Among 12 crystals of space group P-4m2, we look for one with a Debye temperature of 476.6 K within 9.0 K. PET-OMat-S calculations in UPET 0.3.1 handle one candidate after the other.

The table below lists the mean atomic mass of each candidate, which is already known.

| candidate | mean atomic mass (u) |
|---|---|
| AlBAs2 | 47 |
| TiTaAl3Co3 | 61 |
| ZrHfPd2Sn2 | 120 |
| TaPt2Mo5 | 131 |
| CaCdO2 | 46 |
| NiPd2RuGe2 | 86 |
| Ge3C | 57 |
| Li12ReMoN8 | 22 |
| MgZnTe2 | 86 |
| Si14GePb | 42 |
| Al2Ni3Cu3 | 53 |
| In4SbAsP2 | 90 |

In earlier results, crystals of space group P-4m2 whose mean atomic mass is higher mostly show a Debye temperature that is lower. The choice of candidates relies on this.

The first candidate is TaPt2Mo5, with a Debye temperature of 312.6 K. To raise the value, the next candidate is In4SbAsP2, with a lower mean atomic mass of 90 u. It gives 237.6 K. The rule of thumb fails for In4SbAsP2, whose result moves away from the target. Other factors besides the mean atomic mass matter. Since the value is too low, we move to a lower mean atomic mass and calculate Li12ReMoN8 (22 u), which yields 660.9 K. The last two results, joined by a straight line, point to a mean atomic mass of about 52 u. Of the candidates left, Al2Ni3Cu3 lies closest with 53 u. It gives 424.8 K. From a straight line through the last two points, the target lies at a mean atomic mass near 46 u. The nearest remaining crystal, CaCdO2 at 46 u, returns 273.4 K. With CaCdO2, the value moves away from the target, which shows that the mean atomic mass is not the only factor at work. Since the value is too low, we move to a lower mean atomic mass and calculate Si14GePb (42 u), which yields 473.1 K. This crystal reaches the target of 476.6 K within the tolerance, and the search stops.